## Finding the share of Ti replaced by Zr that gives TiO2 (I4_1/amd) a wanted Young's modulus

This entry determines, by PBEsol calculations in VASP, the share of Ti replaced by Zr at which TiO2 (I4_1/amd) attains a Young's modulus of 158 GPa within 2 GPa. I can only run calculations at the following settings: 0, 25, 75 and 100 %.

At 25 % the result is 135 GPa. Too low. To find the direction I need a second point, and at 75 % I obtain 115 GPa. The last step went the wrong way, so I turn to 0 %, on the other side. It gives 157 GPa. With this value inside the tolerance, the search is complete after three runs.